The question: which of 12 crystals that contain titanium has an effective hole mass of 1.94 mₑ, within 0.05 mₑ? The effective hole mass is calculated with r2SCAN+rVV10 in VASP 6.6.1, one candidate at a time. The geometries come from an earlier relaxation with PBEsol. Earlier calculations give the band gap of each candidate. The table lists these values.

```
candidate           band gap (eV)
HfTiSi2O8 (Imm2)            2.287
TiTeO4 (Cmmm)               0.923
Ti2SnPb3O9 (P4mm)           1.999
HfTiO4 (I-4m2)              2.628
TiSi3O8 (Immm)              2.242
TiSnSe4O12 (P-1)            3.036
Ti3GeO8 (Immm)              1.872
HfTi3O8 (Cm)                3.328
Ti2SiGeN4O2 (P1)            2.839
Mg2TiGeO6 (R3)              3.728
Hf3TiO8 (Immm)              3.010
NaScTi2O6 (P4/mmm)          1.853
```

For crystals that contain titanium, band gap and effective hole mass tend to rise together. A larger band gap mostly means a larger effective hole mass. This trend steers the search.

First candidate: TiTeO4, with an effective hole mass of 1.65 mₑ.

The result is too low. NaScTi2O6 has a larger band gap, namely 1.853 eV. It comes out at 1.17 mₑ.

NaScTi2O6 did not behave as the rule of thumb predicts. Its result is further from the target. The band gap is only part of the picture. We are below the target. We pick a crystal with a larger band gap. That is Ti2SiGeN4O2, with 2.839 eV, and it gives 1.82 mₑ.

The linear estimate from the last two results is a band gap of about 3.021 eV. Among the remaining candidates, Hf3TiO8 is nearest, with 3.010 eV. The result is 1.96 mₑ.

With 1.96 mₑ, Hf3TiO8 reaches the target of 1.94 mₑ. The search ends after four runs.